## Search over share of In replaced by Al for a set elastic constant C12 in ScIn3O6 (R3)

Target: an elastic constant C12 of 156.20 GPa for ScIn3O6 (R3), within 1.00 GPa. The setting varied is share of In replaced by Al, and each run uses SevenNet-l3i5 in SevenNet. No settings other than 0, 33.3, 66.7 and 100 % are available for calculation.

First run: 136.31 GPa at 0 %. An extreme setting was tried first and gave too low a value. The remaining options all lie on one side, so 66.7 % comes next: 156.32 GPa. This is within the tolerance, so the search ends. Interpolation between the runs puts exactly 156.20 GPa at about 66.3 %.